The task: find the share of Pt replaced by Ni at which PtAs2 (Pa-3) has a lattice parameter a of 5.794 Å, give or take 0.010 Å. Calculations with PET-OMat-S, run in UPET, will answer it. You cannot pick any value you like here. Runs are possible at 0, 25, 50, 75 and 100 %, and at no other settings.

As a first run, we take 75 %. This gives 5.861 Å.

Too high so far. One run is not enough to tell the direction, so the next calculation is at 100 %, giving 5.789 Å.

This result is close enough to the target of 5.794 Å, and the search stops here after two runs.

To hit 5.794 Å exactly, interpolation between the runs points to a setting of about 98.3 %.